**A search of crystals of space group Pm for a target density**

Here we search 14 crystals of space group Pm for one with a density of 8.606 g/cm³, accepting a deviation of 0.200 g/cm³. The calculations, made one candidate at a time, use PET-OMat-S in UPET.

The following table lists the known mean atomic mass of each crystal.

| candidate | mean atomic mass (u) |
|---|---|
| Al4SeS3 | 35.38 |
| Al3Ga3Ni2Pt2 | 79.77 |
| HfCo2NiSi4 | 58.42 |
| NbSbTe5 | 121.81 |
| Mg2CdCuO4 | 36.07 |
| HfGeSn4N8 | 59.86 |
| HfV3Si3Ge | 61.03 |
| HfTiNb2Si4 | 65.56 |
| Co2NiPtGe4 | 82.77 |
| Pd2PtIrSi4 | 89.06 |
| Zr2HfWSi4 | 82.14 |
| Mg2ZnCdO4 | 36.30 |
| Pd3PtSi3Ge | 83.90 |
| Ta3AgW4 | 173.26 |

Within crystals of space group Pm, earlier results show that the density is mostly higher when the mean atomic mass is higher. This observation guides the choice that follows. A first calculation is made for Pd2PtIrSi4. The result is 9.862 g/cm³. This is too high, so we next choose a crystal with a lower mean atomic mass: Al3Ga3Ni2Pt2, whose mean atomic mass is 79.77 u. It gives 8.651 g/cm³. This is the crystal we were looking for, and the search ends here after two runs.